Matching a desired maximum zone-centre phonon frequency without LO shift within a set of crystals that contain nickel

We want to find, among 12 crystals that contain nickel, one whose maximum zone-centre phonon frequency without LO shift is 319 cm⁻¹ to within 10 cm⁻¹. Each candidate is calculated in turn with HSE06 in the unnamed plane-wave code.

The table below lists the mean nearest-neighbour distance of each candidate, taken from earlier calculations.

| candidate | structure | mean nearest-neighbour distance (Å) |
|---|---|---|
| Al2NiCu | Heusler | 2.52 |
| Al4Ni3Ru | P4/mmm | 2.50 |
| NiIrSi2 | Pmc2_1 | 2.32 |
| InNiSn | half-Heusler | 2.67 |
| InNi4Ge3 | Im-3m | 2.58 |
| Al3Ni2Ru | P4/mmm | 2.50 |
| Ti5Ni3 | P4/mmm | 2.60 |
| Nb2NiSi2 | Immm | 2.41 |
| Al4CoNi2Cu | Pmmm | 2.47 |
| NiAuPdSn | P3m1 | 2.52 |
| NiAuSn | I4/mmm | 2.68 |
| NiN | zinc blende | 1.85 |

Since earlier results for crystals that contain nickel show that a larger mean nearest-neighbour distance mostly goes with a lower maximum zone-centre phonon frequency without LO shift, this trend serves as a guide in the search. The first candidate is InNiSn, and its maximum zone-centre phonon frequency without LO shift comes out as 179 cm⁻¹. The value lies below the target, so the next candidate should have a smaller mean nearest-neighbour distance. We choose Nb2NiSi2 (2.41 Å) and obtain 494 cm⁻¹. The value lies above the target, so the next candidate should have a larger mean nearest-neighbour distance. We choose Ti5Ni3 (2.60 Å) and obtain 319 cm⁻¹. The result agrees with 319 cm⁻¹ within the tolerance, so this is the crystal that was sought.